At what pressure is the band gap of Al4GaAsP4 (R3m) equal to 1.19 eV, within 0.01 eV? PBEsol calculations in the unnamed plane-wave code give the answer. Calculations can be done at 0, 2, 4, 6 and 8 GPa and at no other setting.

At 0 GPa the result is 1.27 eV. Starting at the extreme setting left a value that is too high. Every remaining setting lies on one side. The next run uses 4 GPa and gives 1.17 eV. Since the target falls between 0 GPa and 4 GPa, a run at 2 GPa follows. It gives 1.22 eV. The search ends without a match. The target of 1.19 eV falls between the results for 2 GPa and 4 GPa, which are adjacent settings, and both miss the tolerance. 4 GPa comes closest at 1.17 eV. Linear interpolation puts the target near 3.2 GPa.

All runs described above are collected here in the order of execution.

| pressure (GPa) | band gap (eV) |
|---|---|
| 0 | 1.27 |
| 4 | 1.17 |
| 2 | 1.22 |